### Finding a crystal with a given bulk modulus among crystals of four elements

A crystal with a bulk modulus of 219.85 GPa, within 6.00 GPa, was sought among 14 crystals of four elements. The bulk modulus was calculated for one candidate after another with PET-OMat-S in UPET 0.3.1.

The table below gives the mean nearest-neighbour distance for each candidate, as obtained in earlier calculations.

```
candidate    structure  mean nearest-neighbour distance (Å)
Al2GaIn2Sb5       Imm2                                2.731
AlIn2SbAs2        Imm2                                2.635
Cd4Te2SeS         P3m1                                2.705
Mg6Zn2BN        P4/mmm                                2.357
Cs2AlAgBr6       Fm-3m                                2.854
HfTiNi2Sn2      Pmn2_1                                2.576
W2SiGeO8          Cmm2                                1.888
MnCoNi5Pt         Immm                                2.505
AlGaAuP3          P3m1                                2.382
HfVW2Si4          Pmm2                                2.558
Zn6TeSe3S2          Cm                                2.431
AlGa2In3P6          C2                                2.445
SrZnGaPt           R3m                                2.739
ZrHfW2Si4           Pm                                2.551
```

Among crystals of four elements, earlier results indicate that the bulk modulus is mostly lower where the mean nearest-neighbour distance is larger. This served as a guide in the search. First, Cd4Te2SeS was calculated, with a result of 40.10 GPa. Too low, so the search moved to a smaller mean nearest-neighbour distance, choosing Mg6Zn2BN at 2.357 Å. It gave 57.71 GPa. To bring the result up, W2SiGeO8 was taken next, as its mean nearest-neighbour distance of 1.888 Å is smaller. It gave 223.95 GPa. The target of 219.85 GPa is met within the tolerance, so this crystal is the one that was sought.